This page records a search among 14 crystals of space group P-3m1 that contain oxygen for a shear modulus of 119.7 GPa, with a tolerance of 4.0 GPa. Each candidate is calculated in turn with PBE in the unnamed plane-wave code. We already have the formation energies of all the candidates from earlier work:

| candidate | formation energy (eV/atom) |
|---|---|
| LaScAl2O6 | -3.07 |
| BaSr2Ti3O9 | -3.12 |
| Y2O3 | -3.51 |
| YScAl2O6 | -3.21 |
| La2YAl3O9 | -3.23 |
| CsScMo2O8 | -2.46 |
| Ba3ZrSn2O9 | -2.56 |
| AlGaCu2O4 | -1.66 |
| Ba3ZrNb2O9 | -2.98 |
| Ba2SrTi3O9 | -3.10 |
| Sr2MgNb2PbO9 | -2.64 |
| V2In4O7 | -1.69 |
| ScInCu2O4 | -1.74 |
| ScGaCu2O4 | -1.81 |

In earlier work on crystals of space group P-3m1 that contain oxygen, the shear modulus has generally been lower where the formation energy is higher, so we pick candidates with that in mind.

The search begins with ScInCu2O4, giving 41.4 GPa.

Since the value is too low, a crystal with a lower formation energy comes next. That is La2YAl3O9, at -3.23 eV/atom, and it yields 118.0 GPa.

The result meets the target of 119.7 GPa, so this is the crystal we wanted.